## A search over the pressure for a given maximum zone-centre phonon frequency without LO shift of Al2Ru (I4/mmm)

We wanted to find the pressure at which the maximum zone-centre phonon frequency without LO shift of Al2Ru (I4/mmm) came to 497.45 cm⁻¹, within 3.00 cm⁻¹, and answered this with LDA calculations in VASP. Calculations were limited to the settings 0, 5, 10, 15 and 20 GPa.

Starting at 0 GPa, we found 455.50 cm⁻¹.

With the first run at the end of the available range and its result too low, every remaining candidate lay on one side. We took 5 GPa next and obtained 469.60 cm⁻¹.

The linear estimate from the last two runs was about 14.9 GPa. The closest setting available was 15 GPa, and it gave 495.45 cm⁻¹.

With the result inside the tolerance around the target of 497.45 cm⁻¹, the search finished after three runs.

For reference, the runs were tabulated as follows, in the sequence in which they were performed.

```
pressure (GPa)  max. phonon at Γ, no LO shift (cm⁻¹)
0                                             455.50
5                                             469.60
15                                            495.45
```